To find an effective electron mass of 0.06 mₑ, within 0.01 mₑ, among 10 crystals that contain cadmium, I ran PBEsol calculations in VASP 6.6.1 for one candidate after another.

Listed here is the minimum direct gap of each candidate, as obtained in earlier calculations.

| candidate | structure | minimum direct gap (eV) |
|---|---|---|
| Cd4TeS3 | P-43m | 0.63 |
| Mg4Cd3Se3S4 | R3m | 1.20 |
| Mg3Zn2CdSe6 | P3m1 | 1.22 |
| BaCdC2S2N2Cl2 | Pm | 2.52 |
| ZnCd3Se4 | Pm | 0.59 |
| MgCd2Te2Se | Cm | 0.99 |
| CdS | zinc blende | 1.01 |
| Be4CdSe5 | I-4m2 | 2.22 |
| MgCdSn2O6 | R3 | 1.81 |
| RbCdCl3 | P6_3mc | 3.45 |

For crystals that contain cadmium, previous results indicate that the minimum direct gap and the effective electron mass tend to rise together: where the minimum direct gap is larger, the effective electron mass is mostly larger as well. This informs the order of candidates.

The calculation for Cd4TeS3, the first candidate, gives 0.08 mₑ. That is too high, so the next candidate should have a smaller minimum direct gap: ZnCd3Se4, at 0.59 eV. It gave 0.06 mₑ. With this result, the crystal sought has been found, after two runs.